Here the task is to find, among 9 crystals that contain gold, a crystal with a density of 6.07 g/cm³, within 0.40 g/cm³. The density is calculated in the unnamed plane-wave code with PBE, candidate by candidate.

The search can draw on the mean atomic mass of each candidate, already known and given in the table below.

<table>
<tr><th>candidate</th><th>mean atomic mass (u)</th></tr>
<tr><td>K3In3AuSi2 (P-62m)</td><td>79.43</td></tr>
<tr><td>Au3As (Fm-3m)</td><td>166.46</td></tr>
<tr><td>AlAu2 (P4/nmm)</td><td>140.31</td></tr>
<tr><td>AuW3 (Fm-3m)</td><td>187.12</td></tr>
<tr><td>Mg2AuW (P-6m2)</td><td>107.36</td></tr>
<tr><td>CaAu4 (Cmmm)</td><td>165.59</td></tr>
<tr><td>AuRh2 (I4/mmm)</td><td>134.26</td></tr>
<tr><td>YAuS2 (P4/mmm)</td><td>87.50</td></tr>
<tr><td>MgAuI3 (cubic perovskite)</td><td>120.40</td></tr>
</table>

Since earlier results for crystals that contain gold mostly pair a higher mean atomic mass with a higher density, the candidates are chosen accordingly.

The search starts with AlAu2, which gives 12.88 g/cm³. The result is too high. The next candidate therefore has a lower mean atomic mass: YAuS2, at 87.50 u, which gives 6.90 g/cm³. By a linear estimate, a mean atomic mass of about 80.17 u should meet the target. Among the remaining crystals, K3In3AuSi2 lies nearest with 79.43 u. Its result is 4.65 g/cm³. After three runs, the search closes without a crystal of the required kind. The rule applied throughout, together with the values obtained, points to a mean atomic mass between 79.43 u and 87.50 u, yet no remaining candidate lies in that range. Of the computed crystals, YAuS2 comes nearest, with 6.90 g/cm³.